The minimum direct gap of KLaZr2O6 (I-42m) depends on the biaxial strain in the (001) plane. Target: 3.843 eV, tolerance 0.020 eV. Each run is a PBEsol calculation in VASP. Results can be obtained only for -2.4, -1.2, 0, +1.2 and +2.4 %.

First run, at -2.4 %: 3.933 eV.

Too high on the first run, which used an end setting. The remaining settings all lie on one side. Next: -1.2 %. Result: 3.857 eV. That meets the target of 3.843 eV within the tolerance. No further runs are needed.